The question is which of 12 crystals that contain bromine has a refractive index of 1.779, within 0.020. The refractive index is calculated for one candidate at a time, with PBE+D3(BJ) in Quantum ESPRESSO. We already have the band gap of each candidate from earlier calculations. The values are as follows.

```
candidate  structure  band gap (eV)
CaBr2           Pnnm            4.5
BeBrCl          Ima2            5.8
CdGeBr6           R3            1.3
KAgBr2         P-3m1            2.3
LiCuBr2        P-4m2            1.8
SrHBr         P4/nmm            3.7
CdBr2         P6_3mc            2.8
CdHgI2Br2       Pmm2            1.4
BeBr2           Ibam            5.3
Au2BrCl        I-4m2            1.6
Pb2I3Br         P3m1            2.2
InBrO           Pmmn            2.1
```

Earlier results for crystals that contain bromine show a pattern. Those with a larger band gap mostly have a lower refractive index. This guides our choice among them. The search begins with LiCuBr2, which gives 2.029. The value is too high. We therefore choose a crystal with a larger band gap. That crystal is SrHBr, with 3.7 eV. It gives 1.996. This result is too high. A crystal with a larger band gap is tried next. That is BeBr2, with a band gap of 5.3 eV. It gives 1.768. The value meets the target of 1.779. The search ends with this crystal.